# Search over thickness of a film with (11-20) faces for a target mean nearest-neighbour distance in TaCu (R-3m)

The task for TaCu (R-3m) is to find the thickness of a film with (11-20) faces that brings its mean nearest-neighbour distance to 2.5782 Å, within 0.0020 Å, using PBEsol calculations in Quantum ESPRESSO 7.5. We can run at 5.5, 6.9, 8.3 and 9.7 Å, with nothing in between.

A first run is made at 9.7 Å and gives 2.5968 Å. With the starting run at the edge of the range and its value too high, all remaining candidates lie on one side. Result for 6.9 Å: 2.5787 Å. Done after two runs: 6.9 Å gives 2.5787 Å, close enough to 2.5782 Å.